# Search over share of Cl replaced by Br for the density of CdCl2 (P-4m2)

Search over share of Cl replaced by Br for CdCl2 (P-4m2). Goal: density = 4.565 g/cm³ within 0.050 g/cm³. Runs: PBE+D3(BJ), Quantum ESPRESSO 7.5. Runs are available only at 0, 25, 50, 75 and 100 %.

At 0 %: 3.556 g/cm³. Result of the first run is below the target. That run already sat at the limit of the range, so the search can only move one way. 25 % gives 3.802 g/cm³. Right direction, not far enough. Next at 50 %: 4.075 g/cm³. A line through the last two results gives about 95 %. Nearest setting is 100 %, result 4.530 g/cm³. That meets the tolerance. No further runs needed.

Table of runs, in the sequence in which they were carried out:

\begin{tabular}{lr}
\hline
share replaced (\%) & density (g/cm³) \\
\hline
0 & 3.556 \\
25 & 3.802 \\
50 & 4.075 \\
100 & 4.530 \\
\hline
\end{tabular}